The aim is to find the pressure at which HgPbTe2 (R-3m) has a volume per atom of 29.7 Å³, to within 0.1 Å³. Runs are made with vdW-DF-cx in SIESTA 5.4.2. The available settings are 0, 1, 2 and 3 GPa. Runs at other values are not possible.

Run 1 is at 0 GPa. It gives 30.8 Å³. So far the result is too high. From physics we know that pressure lowers the volume per atom. Following that, the next run is at 2 GPa, which gives 29.7 Å³. The result falls within the tolerance. No further runs are needed.